The task is to find the strain along [0001] under uniaxial stress at which ZrHfN2 (P-6m2) has a mean nearest-neighbour distance of 2.275 Å, within 0.001 Å. The calculations use PET-MAD-S 1.6 in UPET. Results can be obtained at 0, +1.2, +2.4 and +3.6 % only.

The first run is at +3.6 % and gives 2.289 Å. So far the value is too high. It is known that stretching a crystal usually moves its atoms apart. This points to +1.2 % as the next setting. The result is 2.276 Å. This meets the target of 2.275 Å. The search took two runs.